## Crystals that contain indium and the search for a wanted minimum direct gap

The task is to find, among 10 crystals that contain indium, a crystal with a minimum direct gap of 1.513 eV within 0.050 eV. We use PBE in FLEUR and treat the candidates one by one. A relaxation with LDA precedes these calculations and fixes the crystal structures.

Before any calculation, we have the mean atomic mass of every candidate, as follows.

```
candidate          mean atomic mass (u)
AlInCu2O4 (C2/m)                  41.61
Sc2AlInN4 (P2/m)                  35.97
InCuO2 (P6_3/mmc)                 52.59
Ga3InO6 (R3)                      42.00
AlGaIn2O6 (Cm)                    42.23
Al2InSb3 (P3m1)                   89.01
In2AsP (P3m1)                     83.88
ScInN2 (P4/mmm)                   46.95
InAlN2 (P-6m2)                    42.45
LiInSe2 (I4/mcm)                  69.93
```

The choice of the next candidate follows a trend seen in earlier results for crystals that contain indium: a higher mean atomic mass mostly comes with a smaller minimum direct gap.

We begin with ScInN2, which gives 1.109 eV. This result is too low, so we turn to a crystal with a lower mean atomic mass: Sc2AlInN4, whose mean atomic mass is 35.97 u. It gives 1.514 eV. This crystal matches the target 1.513 eV and ends the search after two runs.